The aim is to find the pressure at which the mean nearest-neighbour distance of MgCdS2 (R-3m) equals 2.63 Å, within a tolerance of 0.01 Å. The calculations use PET-OMAD-S in UPET 0.3.1. The set of settings at which calculations were possible is limited to 0, 4, 8 and 12 GPa.

Calculated at 4 GPa, the value is 2.59 Å.

The value obtained so far is too low. Since pressure usually brings the atoms closer together, the next run uses 0 GPa, which gives 2.63 Å. The target is thus reached within the tolerance, and the search ends here.